To find the crystal among 11 crystals that contain lithium whose mean nearest-neighbour distance is 2.14 Å, within 0.03 Å, the candidates were calculated one by one with SIESTA at the PBE level. The following table gives the mean atomic mass of each candidate, which was known before the search.

| candidate | mean atomic mass (u) |
|---|---|
| NaLi3H4 (Pm-3m) | 6.0 |
| LiAg (WC type) | 57.4 |
| Li4ZrHfO6 (C2) | 32.8 |
| Li2CuSb (F-43m) | 49.8 |
| NaLiTa2O6 (Cmmm) | 48.8 |
| Li2ZrN2 (P-3m1) | 26.6 |
| BaLi2Si (Pmmn) | 44.8 |
| Li2TiSiO5 (P4/nmm) | 18.9 |
| LiTi2 (I4/mmm) | 34.2 |
| Li4I3Br (Pm-3m) | 61.0 |
| Li2HfO3 (C2/c) | 40.1 |

Previous results for crystals that contain lithium reveal a tendency for a higher mean atomic mass to accompany a larger mean nearest-neighbour distance, and the candidates were chosen with this in mind.

1. The search begins with BaLi2Si, for which the calculation gives 2.88 Å.
2. This is too high, so the next candidate should have a lower mean atomic mass: Li2TiSiO5, with a mean atomic mass of 18.9 u, which gives 1.76 Å.
3. Drawing a straight line through the last two results, the target would be reached at a mean atomic mass of about 27.7 u, so the nearest remaining candidate, Li2ZrN2 (26.6 u), was calculated next and gives 2.13 Å.

This value is sufficiently close to the target, so this crystal is the one the search was aiming for.